For AlGa3P4 (P-43m), the share of Ga replaced by B is varied until the formation energy comes to −0.2277 eV/atom, within 0.0030 eV/atom. The calculations use PET-OMAD-S+D3(BJ) in UPET. The choice of setting is restricted to 0, 33.3, 66.7 and 100 %.

Run 1, at 33.3 %: −0.3002 eV/atom. This is below the target. One run does not show which way to go, so a second run is made at 0 %. It gives −0.4075 eV/atom. A linear estimate from the last two runs puts the target near 56 %. The next run is at 66.7 %, the closest setting available, and gives −0.2290 eV/atom. That meets the target of −0.2277 eV/atom. Search complete.